Selection by volume per atom within a set of crystals of space group P-4m2

Which of the 15 crystals of space group P-4m2 has a volume per atom of 22.30 Å³, within 0.60 Å³? To answer this, candidates were calculated one after another with PET-OMAD-S in UPET.

The following table gives the known mean atomic mass of each candidate.

| candidate | mean atomic mass (u) |
|---|---|
| SnC3 | 38.7 |
| Li2CuAgS2 | 41.6 |
| InAsN2 | 54.4 |
| K2Ge2Br3Cl3 | 57.0 |
| Ca2SnPb3Sb2 | 133.0 |
| InAgS2 | 71.7 |
| In3CuSb2S2 | 89.5 |
| ZnBeTe2 | 82.4 |
| Zr2Al3Tl3 | 109.6 |
| Si6GeSn4C | 60.7 |
| YGaN2 | 46.7 |
| Zr2Al3In3 | 76.0 |
| NbAl2W5 | 133.3 |
| GaInSb2 | 107.0 |
| Zr2Al3Ga3 | 59.1 |

In previous work on crystals of space group P-4m2, crystals with a higher mean atomic mass were found for the most part to have a larger volume per atom. This observation informed the order in which candidates were examined. The search started with GaInSb2, yielding 31.51 Å³. To lower the value, a candidate with a lower mean atomic mass was selected. Si6GeSn4C, with 60.7 u, gave 22.41 Å³. This crystal thus satisfies the target of 22.30 Å³ and concludes the search.